We seek the pressure at which the maximum zone-centre phonon frequency without LO shift of B6P (R-3m) equals 1077.7 cm⁻¹ to within 2.0 cm⁻¹. The calculations use AM05 as implemented in VASP 6.6.1. Runs are limited to 0, 1.5, 3 and 6 GPa, and no intermediate settings are available.

The initial calculation at 0 GPa yields 1059.5 cm⁻¹.

A value that is too low at the outermost setting leaves only one direction for the search. The next run therefore used 3 GPa, and the value obtained was 1078.2 cm⁻¹.

With this, the target of 1077.7 cm⁻¹ is met within the tolerance, and the search stops here.